### Reaching a chosen volume per atom in Ti4Al2CN (P-3m1) by adjusting biaxial strain in the (10-10) plane

We want to find the biaxial strain in the (10-10) plane at which Ti4Al2CN (P-3m1) attains a volume per atom of 12.6 Å³, to within 0.1 Å³. This is done with a series of calculations using PBEsol in VASP 6.6.1. The calculations, however, can only be carried out at -3.6, -2.4, -1.2 and 0 %, and at no other settings.

Starting at 0 %, we obtain 13.3 Å³. The result up to this point is too high. It is known that stretching a crystal usually gives it more volume, so the setting has to be shifted accordingly, and with -1.2 % the calculation gives 13.0 Å³. Drawing a straight line through the two latest results, we expect the target near -2.8 %. We therefore run at -2.4 %, the closest setting available, and obtain 12.8 Å³. If the last two results are joined by a straight line, the target falls at about -3.6 %. The closest setting on offer is -3.6 %, which gives 12.6 Å³. The result is close enough to the target value of 12.6 Å³ to fall within the tolerance, and the search is complete after four runs.